We seek the biaxial strain in the (0001) plane at which Cd2HgF6 (P-3m1) has a minimum direct gap of 2.527 eV (tolerance 0.010 eV). The minimum direct gap is calculated with r2SCAN, using VASP. Restrict the search to -3, -1.5, 0, +1.5 and +3 %, since these are the only settings at which runs can be carried out.

Starting at 0 %, the calculation gives 2.492 eV. Since the result falls short of the target and one run gives no direction, we next try −1.5 % and obtain 2.446 eV. A linear estimate from the last two runs puts the target near +1.1 %. We take the closest setting, +1.5 %, and obtain 2.546 eV. Neither 0 % nor +1.5 % gives a result within the tolerance, although the target of 2.527 eV lies between them and no setting exists in between. The closest result is that of +1.5 %, namely 2.546 eV. A straight line through the two results meets the target at about +1.0 %.